Question: at which biaxial strain in the (001) plane does the in-plane stress of MgSiAs2 (I-42d) reach −2.5 GPa, within 0.2 GPa? Calculations with r2SCAN in the unnamed plane-wave code are used to find out. The available settings are -3, -1.5, +1.5 and +3 %, and no others can be run.

Starting at +1.5 %, the calculation gives 1.1 GPa. More stretching needs more tensile stress. With the value too high, that points to −1.5 % as the next setting. Result: −1.2 GPa. A straight line through the last two runs reaches the target at about −3.2 %. The nearest available setting is −3 %, which gives −2.5 GPa. Close enough to −2.5 GPa. Stopped after three runs.